Finding a crystal with a given band gap among crystals that contain selenium

Which of 10 crystals that contain selenium has a band gap of 1.7 eV, within 0.1 eV? I calculate the band gap with rSCAN in GPAW, one candidate at a time. Before these calculations, I relaxed the crystal structures with PBEsol. The mean atomic mass of all candidates is known beforehand. It is given in the following table.

| candidate | mean atomic mass (u) |
|---|---|
| Zn4TeSe3 (P-43m) | 78 |
| ZrTiSe4 (I-4m2) | 76 |
| Li2Ga2Se3S (Cm) | 53 |
| ScAl2InSe6 (R3) | 69 |
| Zn2CdSe3 (P3m1) | 80 |
| NaYSe2 (R-3m) | 67 |
| Zn3Se2S (Cmc2_1) | 64 |
| Fe2TeSe (P-6m2) | 80 |
| MgCd2SeS2 (Imm2) | 65 |
| Be4Te3Se (P-4m2) | 62 |

In earlier results for crystals that contain selenium, the band gap mostly went down when the mean atomic mass went up. This guides the search. For Zn3Se2S, the first candidate, the band gap comes out as 2.2 eV. That is too high, so I take a crystal with a higher mean atomic mass next: ScAl2InSe6, whose mean atomic mass is 69 u. It gives 1.7 eV. This is the crystal I was looking for, so the search ends here.